## Adjustment of share of Ti replaced by Zr to reach a set density for TiO2 (I4_1/amd)

This search determined the share of Ti replaced by Zr at which the density of TiO2 (I4_1/amd) equalled 4.57 g/cm³ within 0.05 g/cm³, using rigid-ion Morse in LAMMPS. Calculations could be carried out only at 0, 25, 50, 75 and 100 %.

The first run, at 0 %, gave 3.87 g/cm³. The first run, at an extreme setting, had fallen short of the target. With only one direction open, 25 % came next. Its result was 4.13 g/cm³.

From the last two runs, a linear estimate placed the target at roughly 67 %. The nearest setting available was 75 %, which gave 4.59 g/cm³. This lay within the tolerance, and no further settings were tried.